**Tuning the band gap of Ag2PbO2 (C2/c) by biaxial strain in the (001) plane**

The question here is which biaxial strain in the (001) plane gives Ag2PbO2 (C2/c) a band gap of 1.33 eV, within 0.01 eV, and we settled it with PBE calculations in VASP 6.6.1. Calculations are available only at -4.5, -3, -1.5 and 0 %, so the answer is limited to these settings.

We started at 0 %, which gives 1.35 eV. With the first run at an extreme setting giving too high a value, there was only one way to go, and -3 % was run next, giving 1.24 eV. Since the results at -3 % and 0 % bracket the target, the next run was at -1.5 %, in between. It gives 1.29 eV. Since the target of 1.33 eV lies between the results for -1.5 % and 0 %, which are neighbours among the available settings, and neither is within the tolerance, the search finds no suitable setting. The best is 0 % with 1.35 eV. A straight line through both results meets the target near -0.5 %.